Adjusting pressure to set the lattice parameter b of WMo3Te5S3 (Pm)

This search determines the pressure that brings the lattice parameter b of WMo3Te5S3 (Pm) to 3.3447 Å, within 0.0020 Å. Calculations use rev-vdW-DF2 and are performed in VASP 6.6.1. Runs are available only at the following settings: 0, 1, 2, 3 and 4 GPa.

At 0 GPa, the calculated value is 3.3926 Å. Because pressure usually shortens the lattice parameters, and the value obtained so far is too high, the search moves to 1 GPa. This run gives 3.3792 Å. A straight line through the last two runs reaches the target at about 3.6 GPa. The nearest available setting is 4 GPa, which gives 3.3435 Å. The search is terminated: the tolerance is satisfied after three runs.